The share of Al replaced by In is varied until the Debye temperature of AlP (zinc blende) lies within 10.0 K of 437.7 K. The Debye temperature is obtained with PET-OMat-S in UPET 0.3.1. Only the settings 0, 25, 50, 75 and 100 % are available for calculation.

A first calculation at 100 % gives 288.5 K. A value that is too low at the end of the range leaves only one direction open. This was the case for the first run. The next run used 75 %. The calculation gave 326.5 K. Drawing a straight line through the last two runs gives about 2 %. At 0 %, the nearest available setting, the result is 545.4 K.

The target is bracketed by the runs at 0 % and 75 %. The run at 50 % yields 374.6 K. A straight line through the last two runs reaches the target at about 32 %. The nearest available setting is 25 %, which gives 440.5 K. This is within the tolerance. The search is complete.